Search among 10 crystals of space group Cmmm that contain carbon for a Debye temperature of 556 K, within 10 K. Each candidate is calculated separately with PET-OMat-S, using UPET 0.3.1.

From earlier calculations, the volume per atom of every candidate is known. The values are:

```
candidate	volume per atom (Å³)
NbAl3C4	10.241
Ti8CN7	9.694
HfTiC	14.827
Hf3CN2	11.958
NbSi3C4	9.359
Ta2NbC3	11.295
Ti8CN3	12.612
Ta3NbC4	11.278
NbV3C4	9.658
Hf4CN	15.921
```

In earlier results for crystals of space group Cmmm that contain carbon, the volume per atom and the Debye temperature mostly move in opposite directions: a larger volume per atom, a lower Debye temperature. This trend guides the search among the candidates.

First candidate: NbSi3C4, with 764 K. Too high. Next is a crystal with a larger volume per atom, namely Hf3CN2 (11.958 Å³), which gives 505 K. Linear estimate: volume per atom about 11.446 Å³. Nearest remaining candidate: Ta2NbC3, 11.295 Å³. Result: 561 K. The tolerance is met, and the search ends with this crystal.